**Searching over biaxial strain in the (001) plane for a target mean nearest-neighbour distance in AlRu (CsCl type)**

At which biaxial strain in the (001) plane does the mean nearest-neighbour distance of AlRu (CsCl type) come to 2.568 Å, within 0.001 Å? I answered this with PBEsol calculations in VASP. The available settings are -3, -2, -1 and 0 %. No runs are possible between or beyond these values.

I began with a run at -2 % and got 2.561 Å. At this point the result was too low. It is known that stretching a crystal usually moves its atoms apart, and that told me which side to search on. The next setting was -1 %, with a result of 2.569 Å. Since this lies within the tolerance, no further runs were needed. The search took two runs in total. By interpolating between the runs, I place the exact target of 2.568 Å at about -1.12 %.